The task: find, among 10 crystals that contain tin, a crystal whose effective hole mass equals 1.43 mₑ to within 0.05 mₑ. LDA calculations in PySCF handle one candidate at a time. The calculations start from structures already relaxed with rev-vdW-DF2.

From earlier calculations we already know the minimum direct gap of every candidate. The table collects these values.

```
candidate	minimum direct gap (eV)
Ge3Sn5O8 (Cm)	1.503
GeSnS2 (Pmn2_1)	1.101
MgSnS2 (P4mm)	0.995
SnPbBr4 (P2/m)	2.035
SnPbSeS (Pm)	0.718
Sn4TeSe2S (Pm)	0.681
PtSn3Se8 (C2/m)	0.677
CaSnCl4 (P4/nmm)	3.009
GeSnTeSe (Pmc2_1)	0.560
GeSnSe2 (P2_1/m)	0.691
```

To choose candidates, we use a trend from earlier results: among crystals that contain tin, a larger minimum direct gap mostly comes with a larger effective hole mass. We start with Sn4TeSe2S, which gives 0.24 mₑ. We need a larger minimum direct gap and take SnPbBr4, with 2.035 eV. It returns 0.88 mₑ. The result falls short of the target. Next comes CaSnCl4, whose minimum direct gap is larger at 3.009 eV, and it yields 1.44 mₑ. With this the target 1.43 mₑ is reached, and this crystal is our answer. The search uses three runs.